## The strain along [111] under uniaxial stress at which SrTe (rock salt) reaches a target mean nearest-neighbour distance

For SrTe (rock salt), the strain along [111] under uniaxial stress is to be found at which the mean nearest-neighbour distance comes to 3.3613 Å ± 0.0007 Å. Each setting is calculated with r2SCAN in GPAW 26.7.0. The possible settings for a run are limited to -1, 0, +1 and +2 %, so the answer has to be found among these values.

At 0 %, the starting point, the calculation gives 3.3514 Å.

Because stretching a crystal usually moves its atoms apart, a result that is too low tells us which side to search next. The protocol takes +1 % and obtains 3.3560 Å.

A straight line through the last two runs reaches the target at about +2.2 %. The nearest available setting is +2 %, which gives 3.3609 Å.

The deviation from the target is now within the tolerance. The search therefore ends after three runs.